Finding the pressure that gives AlNi2Ag (F-43m) a chosen Fermi velocity

Wanted is the pressure at which the Fermi velocity of AlNi2Ag (F-43m) comes to 5.90 ×10⁵ m/s, give or take 0.02 ×10⁵ m/s. The answer comes from calculations with optB88-vdW in VASP. The available settings are limited to 0, 3, 6 and 12 GPa.

The search begins at 0 GPa, which gives 5.71 ×10⁵ m/s. The first run used a setting at one end of the range. Its value was too low. Only settings on one side remain. The next run uses 3 GPa. It gives 5.81 ×10⁵ m/s.

The linear estimate from the last two runs is about 5.7 GPa. The next run uses the nearest available setting, 6 GPa, and gives 5.90 ×10⁵ m/s. The run at 6 GPa gives 5.90 ×10⁵ m/s, which meets the target. The search took three runs.